Here we have 10 crystals that contain tantalum, and we look for one with a shear modulus of 16.30 GPa, within 3.00 GPa. The shear modulus is calculated for one candidate at a time with PET-OMat-S in UPET 0.3.1.

From earlier calculations we already know the formation energy of each candidate. Here they are:

```
candidate	formation energy (eV/atom)
TaNbRu6 (P4/mmm)	-0.14
TaAlRhRu (P4mm)	-0.67
ZrTiTaN3 (P3m1)	-1.50
ZrTa (Cmmm)	0.16
TaAs (NiAs type)	-0.41
Ta2Nb2V2C5N (Pm)	-0.21
Zr2TiTaN4 (P4/mmm)	-1.55
Ta2NbVSe8 (P-1)	-0.62
Ta5NbW6 (Cm)	-0.06
Ta2CoCu (P4/mmm)	0.00
```

To choose well, we use what earlier results show for crystals that contain tantalum, namely that a higher formation energy mostly comes with a lower shear modulus.

For Ta2CoCu, the first one we try, the shear modulus is 40.12 GPa. To bring the value down, we go to a crystal with a higher formation energy: ZrTa, at 0.16 eV/atom. This gives 14.21 GPa. This is the one we were after, with the target of 16.30 GPa met, and the search ends after two runs.